The candidates are 11 crystals of four elements, and the target is a longitudinal speed of sound of 4.0 km/s, within 0.1 km/s. Calculations with CHGNet 0.3.0+D3(BJ) in the chgnet package treat them one at a time. Earlier calculations give the mean nearest-neighbour distance of each candidate, listed in the table below.

```
candidate	mean nearest-neighbour distance (Å)
ZrHfMo2O8 (P2/m)	2.1705
ZnCdSeS (P3m1)	2.4077
LiV4BiO12 (P-1)	1.7984
Sc3In3WO12 (R3)	2.0251
Li2TaAsO6 (R3)	1.9071
MgZnSeS (P3m1)	2.3818
ZrHfW2O10 (P1)	1.8964
Lu2NbVO8 (C2)	1.8968
RbKMnF4 (I4mm)	2.2827
CsKMnF4 (I4mm)	2.3326
KMnTlF4 (I4mm)	2.2597
```

The choice is guided by earlier results for crystals of four elements: in these, a larger mean nearest-neighbour distance mostly comes with a lower longitudinal speed of sound. For LiV4BiO12, the first candidate, the result is 4.6 km/s. With the result above the target, the search moves to a larger mean nearest-neighbour distance and takes Li2TaAsO6 (1.9071 Å), which gives 4.7 km/s. Li2TaAsO6 does not follow the rule of thumb, since its result lies further from the target. Factors besides the mean nearest-neighbour distance play a part, and the search continues. Since the result exceeds the target, the next choice is Sc3In3WO12, whose mean nearest-neighbour distance of 2.0251 Å is larger. It yields 5.9 km/s. Contrary to the rule of thumb, Sc3In3WO12 takes the value further from the target, which shows that the mean nearest-neighbour distance alone does not decide it. The search goes on. The next candidate, ZnCdSeS, has a larger mean nearest-neighbour distance of 2.4077 Å, chosen because the last result was too high. Its result is 4.0 km/s. The target of 4.0 km/s is met by ZnCdSeS, at 4.0 km/s, after four runs.